The question is which of 11 crystals that contain indium has a band gap of 0.78 eV, within 0.06 eV. The band gap is calculated with SCAN in GPAW 26.7.0, for one candidate at a time. Before these calculations, the structures were relaxed with PBEsol. For each candidate, the known mean atomic mass is listed below.

\begin{tabular}{lr}
\hline
candidate & mean atomic mass (u) \\
\hline
Ga2InAs2P (P3m1) & 72.5 \\
YInAg2 (Heusler) & 104.9 \\
VInC2 (P6\_3mc) & 47.4 \\
InBP2 (P-4m2) & 46.9 \\
InCo (CsCl type) & 86.9 \\
Al2InSbAs2 (P3m1) & 73.4 \\
ScInCu2O4 (C2/m) & 43.9 \\
GaIn2N3 (P-3m1) & 56.9 \\
LiInS2 (Pmmm) & 46.5 \\
InN (rock salt) & 64.4 \\
Na2Li2VInO6 (Cm) & 26.8 \\
\hline
\end{tabular}

For crystals that contain indium, a higher mean atomic mass mostly goes with a smaller band gap. The search uses this as a guide. The first candidate is Na2Li2VInO6. Its band gap comes out as 2.87 eV. This is too high. So the next candidate should have a higher mean atomic mass. It is Al2InSbAs2, with a mean atomic mass of 73.4 u. It gives 0.65 eV. A straight line through the last two results puts the target at a mean atomic mass of about 70.7 u. Of the candidates left, Ga2InAs2P comes nearest, at 72.5 u. It gives 0.37 eV. The value for Ga2InAs2P does not follow the rule of thumb. It moved away from the target. Other factors besides the mean atomic mass matter. The search continues. To raise the value, you take InN, with a lower mean atomic mass (64.4 u), and obtain 0.35 eV. For InN, the value moved away from the target, against the rule. The mean atomic mass alone does not decide the result. The search continues. As the result lies below the target, the search continues with GaIn2N3, where the mean atomic mass is lower at 56.9 u, and obtains 0.79 eV. So this crystal meets the target of 0.78 eV. The search stops.